Question: at what share of Se replaced by S is the lattice parameter a of WSe2 (single layer) equal to 3.13 Å, within 0.01 Å? Method: LDA calculations with VASP 6.6.1. Only the settings 0, 33.3, 50, 83.3 and 100 % are available for runs.

Start with 50 %: the result is 3.19 Å. That is too high, and one run does not show which way to go, so we try 0 %. It gives 3.25 Å. Draw a straight line through the last two results: it hits the target near 100 %. The nearest setting we can use is 100 %, and it gives 3.13 Å. So the answer is 100 %, where the result is 3.13 Å. That took three runs.

The table below lists all runs described above, in the order in which they were made.

| share replaced (%) | a (Å) |
|---|---|
| 50 | 3.19 |
| 0 | 3.25 |
| 100 | 3.13 |